For La2ScAlO6 (R-3), which biaxial strain in the (0001) plane brings the mean nearest-neighbour distance to 2.0582 Å, give or take 0.0010 Å? We find out by running PBE in Quantum ESPRESSO 7.5. Calculations can be done at -0.8, 0, +0.8 and +1.6 % and at no other settings.

At 0 %, the first result is 2.0485 Å.

We are too low at the moment. Recall that stretching a crystal usually moves its atoms apart. Following that, we try +1.6 % next, which gives 2.0679 Å.

The last two runs, joined by a straight line, point to roughly +0.80 %. We take +0.8 %, the nearest option, which gives 2.0581 Å.

That meets the target, so we stop after three runs.